## Searching for a wanted electronic permittivity across crystals that contain magnesium

The task is to pick, from 11 crystals that contain magnesium, a crystal whose electronic permittivity is 3.20, give or take 0.10. Each candidate is calculated in turn with PBE, using the unnamed code.

The following table gives one value per candidate: its minimum direct gap, as found in earlier calculations.

```
candidate   structure  minimum direct gap (eV)
Mg2TiO4        spinel                    4.450
SrMgCl4        Cmc2_1                    4.945
Ba3MgNb2O9      P-3m1                    3.025
MgO         rock salt                    4.461
Mg2ZnCdSe4         Pm                    1.494
Na2MgC2O6         R-3                    4.575
MgSe              R3m                    2.553
Mg2ZnCdTe4         Pm                    1.395
MgZn2Cd2S5        R3m                    1.518
Mg3Te2Se         P3m1                    1.842
Mg2SiSnN4         I-4                    2.324
```

Let us use what is already known about crystals that contain magnesium. For these crystals, earlier results show that a larger minimum direct gap mostly comes with a lower electronic permittivity, and this helps us decide which candidate to try.

Our first choice is Mg2TiO4, and the calculation gives 3.79. To bring the value down, a crystal with a larger minimum direct gap is needed. SrMgCl4, with a minimum direct gap of 4.945 eV, gives 2.93. A straight line through the last two results puts the target at a minimum direct gap of about 4.790 eV. Of the candidates left, Na2MgC2O6 comes nearest, with 4.575 eV, and it gives 2.49. This is further from the target than before, which the rule of thumb did not predict for Na2MgC2O6. Clearly, other things besides the minimum direct gap play a part. We keep searching. Since the value is too low, a crystal with a smaller minimum direct gap is chosen next. This is MgO, with 4.461 eV, and it gives 3.24. We can stop here: this crystal meets the target of 3.20.